Screening of films with (001) faces that contain platinum for a target density of states near the Fermi level

This search looked for a crystal among 12 films with (001) faces that contain platinum with a density of states near the Fermi level of 0.911 states/eV per atom, within 0.030 states/eV per atom. The density of states near the Fermi level was computed one candidate at a time, with r2SCAN in the unnamed code.

Earlier calculations had given the mean nearest-neighbour distance for each candidate, as shown in the following table.

\begin{tabular}{lrrr}
\hline
candidate & crystal structure & film & mean nearest-neighbour distance (Å) \\
\hline
Co2PtSi6(001) & Immm & 11.5 Å & 2.29 \\
Al2Cu2Pt(001) & C2/m & 8.9 Å & 2.46 \\
BaPt4Si4(001) & I4/m & 9.2 Å & 2.48 \\
PtSn4(001) & Ccce & 9.6 Å & 2.69 \\
Cu4Pt(001) & Immm & 19.5 Å & 2.51 \\
PtSi(001) & Pnma & 11.8 Å & 2.40 \\
CoNi2PtSi2Ge2(001) & – & 9 Å, Pt at the surface & 2.35 \\
NbPt8(001) & I4/mmm & 5.9 Å & 2.71 \\
Ag2Pt(001) & – & 12 Å, Pt at the surface & 2.83 \\
Pd2Pt(001) & I4/mmm & 11.9 Å & 2.75 \\
AlGa3Pt2(001) & – & 8 Å, Al at the surface & 2.55 \\
GaPt(001) & P2\_13 & 7.5 Å & 2.54 \\
\hline
\end{tabular}

For films with (001) faces that contain platinum, earlier results had shown that a larger mean nearest-neighbour distance mostly went with a higher density of states near the Fermi level. The next candidate was chosen with this in mind.

The first candidate was CoNi2PtSi2Ge2(001), with a calculated density of states near the Fermi level of 0.445 states/eV per atom. To bring the value up, a candidate with a larger mean nearest-neighbour distance was needed. The choice was GaPt(001), at 2.54 Å, and its result was 0.291 states/eV per atom. For GaPt(001), the result went the wrong way, against the rule of thumb. The mean nearest-neighbour distance was therefore not the whole story, and the search continued. Because the result was too low, the search turned to a larger mean nearest-neighbour distance. Pd2Pt(001), with a mean nearest-neighbour distance of 2.75 Å, gave 1.802 states/eV per atom. From a straight line through the last two results, the target corresponded to a mean nearest-neighbour distance of about 2.63 Å. Among the candidates left, PtSn4(001) was nearest at 2.69 Å. Its result was 0.446 states/eV per atom. A straight line through the last two results put the target at a mean nearest-neighbour distance of about 2.71 Å. Of the remaining candidates, NbPt8(001) came closest, with 2.71 Å, and it gave 0.897 states/eV per atom. Since this was close enough to 0.911 states/eV per atom, this crystal was the one looked for and the search ended after five runs.